### Screening of crystals of space group Cc for a target band gap

The search concerned 10 crystals of space group Cc. A band gap of 1.21 eV, with a tolerance of 0.20 eV, was to be found, and the candidates were calculated one at a time at the HSE06 level with VASP 6.6.1. Structural relaxation had been performed with r2SCAN before the calculations reported here.

The mean atomic mass, already known for each candidate, is listed in the following table.

| candidate | mean atomic mass (u) |
|---|---|
| AlB2N3 | 15 |
| Hf2N2O | 80 |
| Cu2HgPbSeS3 | 89 |
| ZnCd3HgSe5 | 100 |
| AlGa2Sb3 | 89 |
| HfSi3Ge2N8 | 37 |
| Nb2AsP | 73 |
| Si3Ge4Sn | 62 |
| Ti2N2O | 28 |
| Zr2N2O | 45 |

Since, for crystals of space group Cc, a higher mean atomic mass has mostly been accompanied by a smaller band gap in earlier results, candidates are chosen with this in view. The first candidate was Ti2N2O, for which a band gap of 2.47 eV was obtained. Since the last result was too high, a candidate with a higher mean atomic mass was taken. For Zr2N2O (45 u), 3.17 eV was obtained. For Zr2N2O, the deviation from the target increased, in contradiction to the rule of thumb. Factors other than the mean atomic mass must contribute, and further candidates were considered. A result above the target was obtained, so Hf2N2O was selected, having a higher mean atomic mass of 80 u. The calculation gave 3.55 eV. The result for Hf2N2O moved away from the target, contrary to the rule of thumb. The mean atomic mass is therefore not the only factor, and the search was continued. A result above the target was obtained, so ZnCd3HgSe5 was selected, having a higher mean atomic mass of 100 u. The calculation gave 1.28 eV. This crystal is therefore the one that was sought, and the search is ended.